Finding the biaxial strain in the (0001) plane that gives SrBiAsO6 (P312) the wanted minimum direct gap

We want to find the biaxial strain in the (0001) plane that brings the minimum direct gap of SrBiAsO6 (P312) to 2.60 eV, within 0.04 eV. The minimum direct gap is calculated with r2SCAN+D3(BJ), using the unnamed code. Only the settings -2.4, -1.2, 0, +1.2 and +2.4 % can be used for the calculations.

A first run at 0 % gives 2.38 eV.

The result is too low. To see which way to move, a second run is made at +2.4 %, giving 1.95 eV.

A straight line through the last two runs reaches the target at about -1.2 %. The nearest available setting is -1.2 %, which gives 2.58 eV.

That result is close enough to 2.60 eV, and the search stops.